At what thickness of a hydrogen-capped film with (100) faces does Si3Ge (Fmm2) reach a band gap of 1.65 eV, to within 0.04 eV? Calculations with LDA in CP2K 2026.2 can settle this. The choice is limited to 5.8, 7.8, 9.7 and 11.7 Å, so any answer has to be one of those.

The run at 9.7 Å is the starting point, and it yields 0.98 eV. This falls short of the target. To find out which way to move, the next run is at 5.8 Å, and it comes out at 1.67 eV. That meets the target within the tolerance, and the search ends here.